I search 8 crystals of two elements for a band gap of 1.113 eV, within 0.200 eV, calculating each candidate in turn with TPSSh in VASP 6.6.1. For the structures, I used the result of a relaxation with HSE06 done before these runs. For every candidate, the mean atomic mass is known in advance and given below.

```
candidate     structure  mean atomic mass (u)
K2O        antifluorite                    31
Li2O       antifluorite                    10
ZnTe             P6_422                    96
Ta2O5              C2/m                    63
SiO2             P6_222                    20
SnO2             P6_222                    50
ZnO            wurtzite                    41
GaAs           wurtzite                    72
```

In earlier results for crystals of two elements, the band gap mostly went down when the mean atomic mass went up. This guides the search. I start with Li2O, which gives 5.965 eV. That is too high, so I take a crystal with a higher mean atomic mass next: GaAs, whose mean atomic mass is 72 u. It gives 1.181 eV. With this crystal the search is complete after two runs.